Matching a target band gap among crystals that contain carbon

Using HSE06@PBE in GPAW 26.7.0, we calculate the band gap of 15 crystals that contain carbon one after another until one reaches 2.895 eV within 0.200 eV. Before these calculations, the crystal structures are relaxed with r2SCAN. We list the known mean atomic mass of all candidates below.

```
candidate        mean atomic mass (u)
KSeCN (Pbcm)                    36.02
HfC (P6_3mc)                    95.25
SrC2 (I4/mmm)                   37.21
KMgCO3F (P-6m2)                 20.34
MgSnSeC (Pmm2)                  58.50
GeC (P6_3mc)                    42.32
Si7SnC8 (P3m1)                  25.71
LiHC2O2 (P-1)                   10.66
LaCO (C2/m)                     55.64
CO2 (P3_221)                    14.67
Si2SnCO8 (Imm2)                 26.24
SrAs2C (R-3m)                   62.37
ZnCO3 (R-3c)                    25.08
KCO2 (C2/m)                     20.78
Na2MgC2O6 (R-3)                 17.30
```

We rely on earlier results for crystals that contain carbon, in which a higher mean atomic mass mostly accompanies a smaller band gap, to select among the candidates.

The first candidate, KMgCO3F, gives 5.512 eV.

Since the result is too high, the next candidate has a higher mean atomic mass. For GeC (42.32 u), we obtain 2.977 eV.

This crystal is the one sought, and the search ends.